Tuning the volume per atom of Al2BP3 (I-4m2) through the strain along [100] under uniaxial stress

The question was which strain along [100] under uniaxial stress brings the volume per atom of Al2BP3 (I-4m2) to 17.186 Å³, give or take 0.010 Å³. I answered it with PBEsol runs in Quantum ESPRESSO. The calculations can only be done at -1, -0.5, 0, +0.5 and +1 %, so those are the values to pick from.

I started at +0.5 %. That gave 17.289 Å³.

The value so far is too high. We know that stretching a crystal usually gives it more volume. So I tried -0.5 % next. It gives 17.187 Å³.

This lies within the tolerance of the target. The search took two runs.